Using CP2K at the LDA level, I search 9 films with (110) faces for an electron affinity of 4.2 eV, with a tolerance of 0.1 eV, calculating one candidate at a time. All structures were relaxed with r2SCAN prior to the calculations reported here. From earlier calculations, I have the following values of band gap for the candidates.

| candidate | crystal structure | film | band gap (eV) |
|---|---|---|---|
| Ga2InP3(110) | Cmc2_1 | 3.9 Å | 2.11 |
| Na3BrCl2(110) | I4/mmm | 5.7 Å | 4.62 |
| ZnS(110) | zinc blende | 9.5 Å | 2.24 |
| MgSnAs2(110) | I-42d | 10.8 Å | 0.82 |
| RbKIBr(110) | P4/mmm | 10.4 Å | 3.86 |
| AlN(110) | zinc blende | 13.9 Å | 2.65 |
| ScAlN2(110) | P4/mmm | 6.4 Å | 1.26 |
| InAgS2(110) | Pna2_1 | 10.6 Å | 0.64 |
| SiGe(110) | Imm2 | 3.4 Å, H-capped | 1.85 |

Among films with (110) faces, a larger band gap has mostly gone with a smaller electron affinity in earlier results, and I rely on this to choose among the candidates.

1. RbKIBr(110) is calculated first and gives 2.1 eV.
2. The value lies below the target, so I select MgSnAs2(110), with a smaller band gap of 0.82 eV. I find 4.5 eV.
3. Following a straight line through the last two results, the target should lie near a band gap of 1.20 eV. The closest remaining candidate, ScAlN2(110) at 1.26 eV, gives 2.6 eV.

For a target of 4.2 eV, the results so far narrow the expected band gap to the interval from 0.82 eV to 1.26 eV. None of the untried candidates lies within this interval, and the search therefore ends without a hit. The best result, obtained for MgSnAs2(110), was 4.5 eV.